Our aim was to find a candidate among 15 crystals with the rock-salt structure with a lattice parameter a within 0.0800 Å of 5.4034 Å. The calculations were done one crystal at a time in VASP 6.6.1 with PBE+D3(BJ). We already have the mean atomic mass for all candidates. It is given in the following table.

| candidate | mean atomic mass (u) |
|---|---|
| RbCl | 60 |
| PtTe | 161 |
| CuSe | 71 |
| LiCl | 21 |
| MgTe | 76 |
| ZnO | 41 |
| GaSe | 74 |
| ZnS | 49 |
| ScSe | 62 |
| LiI | 67 |
| GaS | 51 |
| ZnTe | 96 |
| GeC | 42 |
| BiTe | 168 |
| ZnSe | 72 |

Previous results for crystals with the rock-salt structure suggest that the mean atomic mass and the lattice parameter a tend to rise together: a higher mean atomic mass mostly means a larger lattice parameter a. We let this guide our choice.

For GaS, our first candidate, we get a lattice parameter a of 5.2021 Å. This is too low, so next we tried a crystal with a higher mean atomic mass: ScSe, whose mean atomic mass is 62 u. It gives 5.4037 Å. This crystal fits the target of 5.4034 Å, and the search ends after two runs.